Calculations with HSE06@PBE in GPAW, done for one candidate at a time, are used to find which of 10 crystals of three elements has a band gap of 2.1 eV, within 0.2 eV. All calculations use structures relaxed beforehand with PBEsol.

Known values of mean atomic mass for all candidates:

| candidate | structure | mean atomic mass (u) |
|---|---|---|
| ZnSnO3 | R32 | 46.4 |
| Hf3Si3N8 | P-6 | 52.3 |
| WGeO5 | I4mm | 48.1 |
| CdPb3Te4 | C2/m | 155.6 |
| BaCa2As2 | P-3m1 | 73.5 |
| Y3NbO7 | Cmcm | 42.9 |
| Cd2SiO4 | Imma | 45.3 |
| KNaS | Pnma | 31.4 |
| Ba3SrCl8 | Pm-3m | 65.3 |
| AlInSe3 | R3c | 75.7 |

For crystals of three elements, earlier results point to a trend: a higher mean atomic mass mostly comes with a smaller band gap. The choice of candidates follows it. The search begins with Y3NbO7, which gives 4.8 eV. With the value above the target, AlInSe3 is tried next for its higher mean atomic mass of 75.7 u. The result is 1.0 eV. The last two results, joined by a straight line, point to a mean atomic mass of about 66.2 u. Taking Ba3SrCl8 (65.3 u), the closest remaining, gives 6.4 eV. Next is BaCa2As2, with a mean atomic mass of 73.5 u, closest among the remaining candidates to the estimate of 73.6 u from a straight line through the last two results. It gives 2.0 eV. This is the crystal that was looked for, and the search ends here.